Question: which strain along [001] under uniaxial stress gives VO2 (rutile) a mean nearest-neighbour distance of 1.9188 Å, within 0.0009 Å? It is answered by runs with PBE in VASP. Only the following settings are available: -3.6, -2.4, -1.2 and 0 %.

Starting at 0 %, the result is 1.9253 Å. Next step: −1.2 %, chosen because the value is too high and stretching a crystal usually moves its atoms apart. This run gives 1.9182 Å. Since this lies within the tolerance of the target value, no further runs are needed.